At which biaxial strain in the (0001) plane does the density of ZrCuPb (P6_3/mmc) reach 9.875 g/cm³, within 0.020 g/cm³? We answer this with calculations using PW91 in SIESTA 5.4.2. We can only run the calculations at the following settings: -1.2, 0, +1.2 and +2.4 %. Values in between are not available.

The first run, at -1.2 %, gives 10.125 g/cm³. The current result is too high. We can use what we know, namely that stretching a crystal usually lowers its density, to pick +1.2 % as the next setting. It gives 9.863 g/cm³. Good, that lies within the tolerance of the target value. The search ends here. Between the runs, the value should pass 9.875 g/cm³ at about +1.09 %, if we interpolate.